**Adjustment of the minimum direct gap of Ag2PbAsI (P3m1) through the biaxial strain in the (0001) plane**

The biaxial strain in the (0001) plane at which the minimum direct gap of Ag2PbAsI (P3m1) reaches 0.61 eV, within 0.01 eV, is determined from calculations with PBE+D3 in CP2K. The set of settings for which runs are possible is limited to -1.5, -0.75, 0, +0.75 and +1.5 %.

A first run at 0 % gives 0.66 eV.

As the value is too high and one run gives no indication of the direction to take, the calculation is repeated at +0.75 %, yielding 0.61 eV. This is within the tolerance of the target, 0.61 eV, and the search was ended after two runs.